The biaxial strain in the (010) plane at which the strain normal to the plane of Ag2PdO2 (Immm) reaches -0.88 %, within 0.20 %, is determined from r2SCAN+rVV10 calculations performed with VASP. Runs could be performed at -2, -1, +1 and +2 % only.

A value of 1.58 % results from the initial calculation at -2 %. Because a crystal that is stretched in a plane usually gets thinner across it and the current value was too high, -1 % was chosen for the next run, giving 0.76 %. A straight line through the last two runs reaches the target at about +1.0 %. The nearest available setting, +1 %, gives -0.78 %. The target of -0.88 % is thus met within the tolerance, and no further runs were required.